# Looking for a target longitudinal speed of sound among crystals that contain gallium

So we have 12 crystals that contain gallium to pick from. Target longitudinal speed of sound: 6.69 km/s, tolerance 0.20 km/s. Calculations are PBE in SIESTA 5.4.2, one crystal at a time. First, the mean atomic mass. We already have it for all of them:

```
candidate,structure,mean atomic mass (u)
GaPt3,Cu3Au type,163.7
GaTlF4,I-4m2,58.3
Al2GaAs3,I-4m2,58.1
GaAuSe2,R3m,106.2
Ga2HgTe4,I-4,121.5
GaP,zinc blende,50.3
GaN,R-3m,41.9
Mg3GaN,Pm-3m,31.3
GaInCdSe4,I-4,87.5
YGaO3,P3m1,41.3
GaCuO2,P6_3/mmc,41.3
ScGaO3,R32,32.5
```

We look at earlier results for crystals that contain gallium. Those with a higher mean atomic mass mostly show a lower longitudinal speed of sound. So we choose with that in mind. We start with GaInCdSe4. Its longitudinal speed of sound comes out at 3.27 km/s. Below target. Next is Mg3GaN, whose mean atomic mass is lower, at 31.3 u. We get 6.64 km/s. This crystal fits. The search ends here.